The elastic constant C13 was to come to 7.9 GPa, within 0.6 GPa, for one of 15 crystals of three elements. The candidates were calculated singly with rVV10 in the unnamed plane-wave code.

The candidates, with their formation energy from earlier calculations, were as follows.

```
candidate  structure  formation energy (eV/atom)
NbFeS4         P-6m2                      -0.754
Sb2TeSe2         R3m                      -0.220
W3MoSe8        P-6m2                      -0.493
NbWTe4         P-6m2                      -0.163
MoTeSe         P-3m1                      -0.360
Zr3TiTe8        R-3m                      -0.766
MgGa2Se4        R-3m                      -0.753
Sn3I5Br         P3m1                      -0.911
MgSnO2          P4mm                      -1.908
Ga4TeSe3        P3m1                      -0.481
NbWSe4         P-6m2                      -0.617
Ge4Se3S          R3m                      -0.309
YInP2         P4/mmm                      -0.738
Mo3Te5Se          R3                      -0.163
ZrTeSe         P-3m1                      -1.072
```

Earlier results for crystals of three elements showed that those with a higher formation energy mostly had a higher elastic constant C13. This guided the choice of candidates.

For NbWSe4, the first candidate, the elastic constant C13 came out as 13.1 GPa.

This was too high, so a crystal with a lower formation energy came next: Sn3I5Br, whose formation energy was -0.911 eV/atom. It gave 12.5 GPa.

Too high, so the search moved to a lower formation energy, choosing ZrTeSe at -1.072 eV/atom. It gave 12.9 GPa.

Against the rule of thumb, ZrTeSe took the result further from the target. The formation energy was clearly not the only factor, and the search continued. Since the value exceeded the target, MgSnO2, with its lower formation energy of -1.908 eV/atom, was taken next, giving 8.0 GPa.

Its result matched 7.9 GPa within the tolerance, which made it the crystal looked for.